### Setting the in-plane stress of Zr3HfC4 (Pm-3m) by varying the biaxial strain in the (110) plane

We ask at which biaxial strain in the (110) plane the in-plane stress of Zr3HfC4 (Pm-3m) reaches 11.218 GPa, within 1.000 GPa. We answer this with PET-OMat-S calculations in UPET 0.3.1. Calculations are available only at -2.4, -1.2, +1.2 and +2.4 %.

We start at +1.2 %. This gives 5.604 GPa.

The current result is too low. It is known that more stretching needs more tensile stress. This points to +2.4 %, which yields 10.640 GPa.

This agrees with the target within the tolerance, and the search ends.